Among 13 crystals that contain boron, one with a volume per atom of 15.9 Å³, within 0.7 Å³, is sought. Candidates are calculated one at a time with PBE in VASP.

The mean atomic mass of each candidate is already known and is listed below.

| candidate | structure | mean atomic mass (u) |
|---|---|---|
| Mg2B3 | R-3m | 16.21 |
| Cr3BP | Pm-3m | 39.55 |
| BBr2 | I4/mmm | 56.87 |
| GaB3As4 | P3m1 | 50.23 |
| Sc3BP2 | P-4m2 | 34.60 |
| GeB2C3 | P4/mmm | 21.71 |
| PdB4 | Im-3m | 29.93 |
| GaBAs4 | F-43m | 63.37 |
| Sc3B2P | P6/mmm | 31.24 |
| InBAs2 | I-42d | 68.87 |
| B2SbI3 | P-4m2 | 87.35 |
| Si2B3 | P-3m1 | 17.72 |
| B5P | I-4m2 | 14.17 |

Earlier results for crystals that contain boron show that those with a higher mean atomic mass mostly have a larger volume per atom. The choice of candidate follows this rule. First, PdB4 is calculated, giving 10.6 Å³. This result is too low, so a crystal with a higher mean atomic mass is taken next: GaB3As4, with a mean atomic mass of 50.23 u. It gives 16.1 Å³. The crystal sought is thus found, its value meeting the target of 15.9 Å³ within the tolerance.